The question addressed is which shear strain between [001] and [110] brings the minimum direct gap of Mg3CdTe4 (P-43m) to 2.29 eV, within 0.01 eV. Answers are obtained from r2SCAN calculations carried out in VASP. The geometries were taken from an earlier relaxation with PBE. Within this study, a crystal can be evaluated at 0, +1.12, +2.25 and +3.38 % only.

Starting at 0 %, one obtains 2.32 eV. The first run used the extreme setting, and the value it gave is too high. Only settings on one side of the range remain, so +2.25 % is tried next. It gives 2.24 eV.

The last two results, joined by a straight line, point to about +0.8 %. Calculation at the nearest available setting, +1.12 %, returns 2.28 eV. With this result inside the tolerance, the search is complete after three runs.